## Selecting crystals of three elements by their band gap

The aim was to find which of 8 crystals of three elements has a band gap of 1.89 eV, within 0.10 eV. Candidates were calculated one after another using PBE0 in VASP. Structural relaxation was carried out earlier with a separate method, HSE06. The mean atomic mass of each candidate is already known and is listed below.

```json
[
  {"candidate": "Ca2MgO3 (P-3m1)", "mean atomic mass (u)": 25},
  {"candidate": "AlGa2N3 (P3m1)", "mean atomic mass (u)": 35},
  {"candidate": "GaCuO2 (R-3m)", "mean atomic mass (u)": 41},
  {"candidate": "ZnSnO3 (R3c)", "mean atomic mass (u)": 46},
  {"candidate": "GaCuS2 (I-42d)", "mean atomic mass (u)": 49},
  {"candidate": "AlCuTe2 (P-4m2)", "mean atomic mass (u)": 86},
  {"candidate": "GaCuSe2 (I-42d)", "mean atomic mass (u)": 73},
  {"candidate": "GaCuTe2 (I-42d)", "mean atomic mass (u)": 97}
]
```

The search is guided by a trend seen in earlier results for crystals of three elements. In these, a higher mean atomic mass is mostly accompanied by a smaller band gap.

The first calculation, for GaCuS2, gave 2.86 eV. The last result exceeded the target. We therefore moved to a higher mean atomic mass and calculated GaCuSe2 (73 u), obtaining 1.97 eV. It is therefore the crystal that was looked for. The search required two runs.